The question is at which pressure the lattice parameter c of H2C6S2I2O (P-1) reaches 9.465 Å, within 0.020 Å. I answered it with PET-MAD-S 1.6+D3(BJ) calculations in UPET. Only the following settings are available for the runs: 0, 1.5, 3 and 4.5 GPa.

Starting at 0 GPa, the run gives 9.814 Å.

The value so far is too high. Since pressure usually shortens the lattice parameters, the next setting to try is 3 GPa, and that gives 9.474 Å.

That is within the tolerance, so the search stops here.